The density of Cs2CdPbBr6 (Fm-3m) is to be brought to 5.00 g/cm³, within 0.01 g/cm³, by a suitable choice of biaxial strain in the (001) plane. The calculations use PBEsol in GPAW. For this question the available settings are -2, -1, 0, +1 and +2 %. No other values can be computed.

The search starts at 0 %, with a result of 4.86 g/cm³. Here the value is too low, and stretching a crystal usually lowers its density. This points to −1 % as the next setting, which yields 4.93 g/cm³. The last two results, joined by a straight line, reach the target at about −2.0 %. A run at −2 %, the nearest setting, gives 5.00 g/cm³. The result lies within the tolerance, and the search stops here.

All runs from the preceding steps appear in the table below, kept in the order in which they were made.

| strain (%) | density (g/cm³) |
|---|---|
| 0 | 4.86 |
| −1 | 4.93 |
| −2 | 5.00 |